## Screening crystals that contain tantalum for a specified volume per atom

The aim is to identify, among 10 crystals that contain tantalum, a crystal whose volume per atom is 10.872 Å³ to within 0.500 Å³. Candidates are calculated one after another with rVV10 using VASP 6.6.1.

The candidates and their known mean atomic mass are as follows.

| candidate | structure | mean atomic mass (u) |
|---|---|---|
| TaO2 | Pa-3 | 70.98 |
| TaNbP2 | Imm2 | 83.95 |
| TaVP2 | Imm2 | 73.46 |
| TaMoTe3S | P3m1 | 115.29 |
| Ta2Al3Co | R-3m | 83.63 |
| TaMoTe2S2 | P3m1 | 99.37 |
| TaMoTeSe3 | P3m1 | 106.90 |
| TaNbSi | P3m1 | 100.65 |
| TaW2CN2 | P-6m2 | 98.11 |
| TaNbTeSe3 | P3m1 | 106.39 |

Earlier results for crystals that contain tantalum show that those with a higher mean atomic mass mostly have a larger volume per atom. This guides the choice of the next candidate.

The first candidate is TaMoTe2S2, with a volume per atom of 23.114 Å³. The value is above the target. Next comes a crystal with a lower mean atomic mass: TaO2, at 70.98 u. Its result is 11.164 Å³. The result is close enough to 10.872 Å³, so this is the crystal that was looked for. The search took two runs.